The minimum direct gap of Ge (diamond) as a function of thickness of a hydrogen-capped film with (111) faces

For Ge (diamond), we seek the thickness of a hydrogen-capped film with (111) faces at which the minimum direct gap comes to 0.452 eV within 0.020 eV, using r2SCAN calculations in VASP 6.6.1. Structural relaxation preceded these calculations and used PBE. Calculations are available only at 6.7, 10, 13.3 and 16.6 Å, so the answer must be chosen from these settings.

A first calculation at 6.7 Å yields 0.840 eV. A value above the target at the extreme first setting leaves only the settings on one side. Of these, 13.3 Å comes next and yields 0.521 eV.

A further step in the same direction, to 16.6 Å, gives 0.453 eV, the last one having fallen short of the target. The target of 0.452 eV is thereby reached within the tolerance, after three runs in total.